The search is for a crystal among 13 crystals of three elements whose elastic constant C11 is 265.7 GPa, within 10.0 GPa. Candidates are calculated one at a time with SevenNet-0 in SevenNet.

Previous calculations provide the volume per atom for all candidates.

```
candidate,volume per atom (Å³)
HfAlC2 (R-3m),11.11
AlInO3 (R-3c),10.33
Nb6GaPt (Pm-3),17.64
TiCu2Au (F-43m),14.63
CsTlI3 (cubic perovskite),49.39
ZrGeO4 (I-4m2),13.02
Ti3Al3C5 (P6_3/mmc),10.83
GdLuO3 (P3m1),13.60
LaAgTe2 (R-3m),31.54
Al2GaN3 (P3m1),11.00
HfNbO4 (P-4m2),11.24
Ga2SbP (P-4m2),24.75
In2Cd3O6 (R3m),15.60
```

Previous results for crystals of three elements show volume per atom and elastic constant C11 mostly moving in opposite directions, those with a larger volume per atom having a lower elastic constant C11. This guides the selection.

The search starts with TiCu2Au, which gives 121.9 GPa. This is too low, so a crystal with a smaller volume per atom comes next: AlInO3, with a volume per atom of 10.33 Å³. It gives 291.9 GPa. A straight line through the last two results puts the target at a volume per atom of about 10.99 Å³. Among the crystals left, Al2GaN3 comes nearest, with 11.00 Å³, and it gives 359.9 GPa. Contrary to the rule of thumb, the result for Al2GaN3 moved away from the target. The volume per atom does not settle the matter, so further candidates follow. Since the value is too high, GdLuO3 is chosen next for its larger volume per atom of 13.60 Å³. It yields 236.6 GPa. By a linear estimate, a volume per atom of about 12.99 Å³ should meet the target. Among the remaining crystals, ZrGeO4 lies nearest with 13.02 Å³. Its result is 246.9 GPa. Since the value is too low, HfNbO4 is chosen next for its smaller volume per atom of 11.24 Å³. It yields 268.4 GPa. With this result the search is complete after six runs, and this crystal is the one sought.